## Selecting from crystals of space group P-43m that contain antimony by bulk modulus

This section describes a search among 12 crystals of space group P-43m that contain antimony for a bulk modulus of 99.92 GPa, within a tolerance of 4.00 GPa. Each candidate was calculated in turn with PET-OMat-S as implemented in UPET.

Earlier calculations give the mean nearest-neighbour distance of every candidate. These values are collected in the table below.

```
candidate    mean nearest-neighbour distance (Å)
MnPtSb                                      2.69
ErY3Ni4Sb4                                  2.74
Ga4SbP3                                     2.44
In4Sb3As                                    2.78
AlGa3Sb4                                    2.69
Zr3TiCo4Sb4                                 2.61
In4SbAs3                                    2.72
Al4Sb3As                                    2.59
Al3GaSb4                                    2.70
Ti4CoIr3Sb4                                 2.61
Zr4Co4Sb3As                                 2.60
Ti4Co3IrSb4                                 2.57
```

In earlier results for crystals of space group P-43m that contain antimony, the mean nearest-neighbour distance and the bulk modulus mostly move in opposite directions, so that a larger mean nearest-neighbour distance goes with a lower bulk modulus. We use this to pick candidates. The first candidate is Zr3TiCo4Sb4, whose bulk modulus comes out as 133.49 GPa. Since the result is too high, we moved to a larger mean nearest-neighbour distance and calculated MnPtSb (2.69 Å), obtaining 100.39 GPa. This crystal satisfies the target of 99.92 GPa, which ends the search.